Screening crystals that contain niobium by density

Among 13 crystals that contain niobium, we look for a density of 5.484 g/cm³, with a tolerance of 0.300 g/cm³. The density is calculated with PBE in VASP, one crystal after another.

The mean atomic mass is already known for every candidate and is listed below.

| candidate | mean atomic mass (u) |
|---|---|
| Hf3Ta2Nb2N7 (R3m) | 84.37 |
| NbAu3 (Fm-3m) | 170.95 |
| ZrNbGe2O6 (Amm2) | 42.54 |
| Li2NbV3O8 (R-3m) | 27.69 |
| NaLiNbO2 (Cm) | 30.97 |
| NbMnAlCo (F-43m) | 58.44 |
| NbSbO4 (Pmn2_1) | 46.44 |
| Zr2NbC3 (Immm) | 51.90 |
| Li2NbCo3O8 (P6_3mc) | 29.40 |
| BaCaTiNbO6 (P4mm) | 41.42 |
| Na2TaNbO6 (Pmm2) | 41.58 |
| NbGeSnC (Pmm2) | 74.06 |
| NbMoO4 (Pmn2_1) | 42.14 |

In earlier results for crystals that contain niobium, a higher mean atomic mass usually came with a higher density. The search makes use of this.

First we calculate Li2NbV3O8 and obtain 4.311 g/cm³. Since the value is too low, we move to BaCaTiNbO6, which has a higher mean atomic mass (41.42 u). The result is 5.277 g/cm³. This crystal is the one we were looking for.